Screening crystals of three elements for a target volume per atom

Among 12 crystals of three elements, we search for one with a volume per atom of 22.0 Å³, within 0.6 Å³. Candidates are calculated one at a time with SevenNet-0 in SevenNet 0.13.0. The table lists the known mean atomic mass of every candidate.

```
candidate	structure	mean atomic mass (u)
Zr2Pb3S7	I4/mmm	85.71
Li2GaPt	F-43m	69.67
Hg6TeSe5	P3m1	143.83
MgCN2	R-3m	16.08
TaSiC2	P6_3mc	58.26
ZnCuO2	Ima2	40.23
NaAuCl2	P4/mmm	72.72
CoNi2Si6	P-3m1	38.31
MgSiO3	Cmcm	20.08
Ga4InN5	R3m	46.37
RuPbO3	cubic perovskite	71.25
MgTa2O6	P-42_1m	53.58
```

Among crystals of three elements, a higher mean atomic mass has mostly gone with a larger volume per atom in earlier results. The search uses this as a guide.

First, Ga4InN5 is calculated: 12.6 Å³.

The value is below the target. A candidate with a higher mean atomic mass, Zr2Pb3S7 at 85.71 u, gives 25.3 Å³.

A linear estimate from the last two results gives a mean atomic mass of about 75.49 u. The closest remaining candidate, NaAuCl2 at 72.72 u, yields 21.9 Å³.

This is within tolerance of the target, 22.0 Å³, so this crystal is the one sought. The search took three runs.